## Selection from crystals of three elements on the basis of effective electron mass

The task is to find which of 8 crystals of three elements has an effective electron mass of 0.505 mₑ, to within 0.020 mₑ. The effective electron mass is calculated for one candidate at a time with PBEsol in Quantum ESPRESSO. Relaxed structures from r2SCAN served as the starting point for these calculations. Earlier calculations give the following values of band gap for the candidates.

| candidate | band gap (eV) |
|---|---|
| SnSiO4 (Pc) | 2.66 |
| Sc3InO6 (Pm) | 2.74 |
| SrHfO3 (I4/mcm) | 4.13 |
| Hf3Ge3N8 (P-6) | 1.57 |
| Nb2Pb4O9 (P-3m1) | 2.30 |
| BaSnF6 (R-3) | 5.28 |
| Cd2TeSe (Cm) | 0.33 |
| Al5Ga3As8 (P3m1) | 0.85 |

Among crystals of three elements, a larger band gap has generally gone with a larger effective electron mass in earlier results, and the search is steered accordingly.

Starting with SnSiO4, the effective electron mass comes out at 0.620 mₑ. The value exceeds the target. We therefore moved to Hf3Ge3N8, whose band gap is smaller at 1.57 eV, and obtained 0.325 mₑ. The straight line through the two latest results meets the target at a band gap of about 2.24 eV. Among the remaining crystals Nb2Pb4O9, with 2.30 eV, is closest, and its result is 0.509 mₑ. That identifies the crystal sought. The search is complete after three runs.